The search covers 10 crystals of space group I-42m and seeks a minimum direct gap of 3.09 eV, within 0.09 eV. Each step is one revTPSS calculation in VASP 6.6.1. Relaxation of the structures was done first, with PBE.

Each candidate's mean atomic mass, known in advance, is given below.

```
candidate,mean atomic mass (u)
KLaZr2O6,45.6
LaLuAl2O6,46.4
LuYAl2O6,41.4
Rb3NbO8,39.8
RbZr2InO6,47.9
Cs3NbO8,51.6
Rb3NbTe4,107.5
Zr2HfTiO8,44.7
In2CdSe4,94.0
Rb3NbSe4,83.1
```

The choice uses a trend from earlier results for crystals of space group I-42m: where the mean atomic mass is higher, the minimum direct gap is mostly smaller.

Rb3NbSe4 is calculated first and gives 2.21 eV.

The value falls short of the target, so the choice moves to a lower mean atomic mass. Cs3NbO8 (51.6 u) gives 3.09 eV.

With this result the target 3.09 eV is met, and this crystal is the answer.